Search over strain along [100] under uniaxial stress for a chosen mean nearest-neighbour distance of HfTiNi2Si4 (Pm)

The question for this entry: at which strain along [100] under uniaxial stress does the mean nearest-neighbour distance of HfTiNi2Si4 (Pm) reach 2.4326 Å, within 0.0010 Å? We answer it with MACE-MPA-0 calculations in MACE. Only -2, -1, 0, +1 and +2 % are available as settings for a run.

A first calculation at 0 % yields 2.4221 Å. The current result is too low. It helps to recall that stretching a crystal usually moves its atoms apart. Following that, we moved to +1 %, with a result of 2.4273 Å. A straight line through the last two runs reaches the target at about +2.0 %. The nearest setting we can use is +2 %, and it gives 2.4325 Å. That is close enough to 2.4326 Å to count, so the search ends after three runs.